A band gap of 2.469 eV, within 0.200 eV, is sought among 15 crystals of three elements, calculating the candidates one by one with r2SCAN+rVV10 in VASP 6.6.1. All structures used here had previously been relaxed with r2SCAN. The table gives the known mean atomic mass of each candidate.

```
candidate  structure  mean atomic mass (u)
GeSn3C2           Cm                  75.5
Hg2SeS          Pmmn                 128.1
BaAlSi         P-6m2                  64.1
HfNb7N8         Cmmm                  58.8
BeSnAs2        I-42d                  69.4
CsTaTe3     P6_3/mmc                 139.3
LiInO2      I4_1/amd                  38.4
Co2As2O7        C2/m                  34.5
AlIn3As4        P3m1                  83.9
Al3Ga5N8        P3m1                  33.9
Mg2SiO4         Pnma                  20.1
ZrHfO4          R-3m                  55.6
SrHfO3        I4/mcm                  62.8
CsZnBi        P4/nmm                 135.8
TiNbCo6       P4/mmm                  61.8
```

The choice is guided by earlier results for crystals of three elements, in which the band gap is mostly smaller where the mean atomic mass is higher. Starting with HfNb7N8, the result is 0.000 eV. Since the result is too low, Mg2SiO4 is taken next, with its lower mean atomic mass of 20.1 u. It gives 5.604 eV. A straight line through the last two results puts the target at a mean atomic mass of about 41.7 u. Of the crystals left, LiInO2 comes nearest, at 38.4 u, and gives 2.526 eV. With this value inside the tolerance, the search is complete after three runs.